The aim is to find the shear strain between [110] and [001] at which Ni3Si (Cu3Au type) has a mean nearest-neighbour distance of 2.4155 Å, to within 0.0020 Å. Calculations use PBEsol in Quantum ESPRESSO 7.5. The available settings are 0, +1.2, +2.4 and +3.6 %. No other settings can be run.

We start at 0 %. The result is 2.4472 Å. The starting setting was at the edge of the range, and its value is too high. So the search can only move one way. Next is +2.4 %, with a result of 2.4265 Å. A straight line through the last two runs reaches the target at about +3.7 %. The nearest available setting is +3.6 %. It gives 2.4162 Å. The target is met within the tolerance, and the search is complete.